A search through crystals that contain manganese for a wanted value of net spin moment per atom

Among 13 crystals that contain manganese, one with a net spin moment per atom of 0.242 μB, within 0.060 μB, is to be found. Candidates are calculated one by one with PBE in GPAW 26.7.0. Before these calculations, the structures were relaxed with a different method, PBEsol. We start from known values. The density of states near the Fermi level of each candidate has been calculated before, and the table shows the results.

| candidate | DOS within 0.2 eV of the Fermi level (states/eV per atom) |
|---|---|
| Mn2Sb (P4/nmm) | 0.902 |
| MnFeCoPd (Pmmm) | 0.869 |
| Mn6ZnAlC2 (P4/mmm) | 0.787 |
| MnP4 (I4/mmm) | 0.488 |
| Ti2MnCN2 (P3m1) | 0.533 |
| LiMnAs (P4/nmm) | 0.403 |
| SrMnP2 (P4/nmm) | 0.819 |
| Mn3Sn (I4/mmm) | 0.603 |
| Mn2Fe5Ni (Amm2) | 1.541 |
| MnNiPdPt (Pmmm) | 0.912 |
| MnCuAs (Pmm2) | 0.630 |
| MnFeCo3Pt3 (P4mm) | 1.074 |
| MnFe2Ni3 (P2/m) | 0.958 |

For crystals that contain manganese, earlier results suggest that the net spin moment per atom tends to be larger when the density of states near the Fermi level is higher. We let this guide the search. The first candidate is MnFeCo3Pt3, and its net spin moment per atom comes out as 1.400 μB. Since the value is too high, we look for a lower density of states near the Fermi level. Ti2MnCN2, at 0.533 states/eV per atom, gives 0.265 μB. Since this crystal meets the target, the search is finished after two runs.